This search varies the pressure for Li2InSn (Heusler). The target is a density of 5.84 g/cm³, give or take 0.04 g/cm³. The calculations use PBEsol in VASP. The runs are limited to 0, 2, 4, 6 and 8 GPa.

The first run, at 0 GPa, gives 5.39 g/cm³. The value so far is too low. We know that pressure raises the density. This points to 4 GPa as the next setting. It gives 5.87 g/cm³. This is close enough to the target of 5.84 g/cm³. The search is complete.